Question: which share of Al replaced by Ga brings the lattice parameter a of LaAlO3 (cubic perovskite) to 3.8456 Å, within 0.0050 Å? We use SevenNet-l3i5 calculations in SevenNet to find out. Only the settings 0, 33.3, 66.7 and 100 % can be used for the runs.

Run 1 is at 66.7 %. We get 3.8780 Å. This is too high. One run does not show which way to go. So we make a second run at 33.3 %. It gives 3.8441 Å. That meets the target of 3.8456 Å. No more runs are needed.